At which biaxial strain in the (0001) plane does the minimum direct gap of Ga4SeS3 (P3m1) reach 1.008 eV, within 0.020 eV? Calculations with PBE+D3(BJ) in GPAW can answer this. Runs were possible at a fixed set of settings only. These were 0, +0.5, +1 and +1.5 %.

At +0.5 %, the calculation gives 1.227 eV. The result is above the target. We need a second point to learn the direction. At 0 %, we get 1.335 eV. Draw a straight line through the last two points. It reaches the target near +1.51 %. At +1.5 %, the nearest option, the result is 1.000 eV. The target is reached, and the search ends after three runs.